## Finding the biaxial strain in the (001) plane that gives TaNbN (Cm) the wanted mean nearest-neighbour distance

At which biaxial strain in the (001) plane does the mean nearest-neighbour distance of TaNbN (Cm) reach 2.1750 Å, within 0.0020 Å? To answer this, we ran PET-OMAD-S calculations in UPET. Keep in mind that results exist only at 0, +1.5, +3 and +4.5 %.

The first run, at 0 %, gives 2.1390 Å. So far the result is too low. We know that stretching a crystal usually moves its atoms apart, so the search moves to +3 %. That run gives 2.1610 Å. From the last two runs, a linear estimate gives roughly +4.9 %. The next run is at +4.5 %, the nearest available, and gives 2.1738 Å. This lands within the tolerance around the target of 2.1750 Å, so no further runs are needed.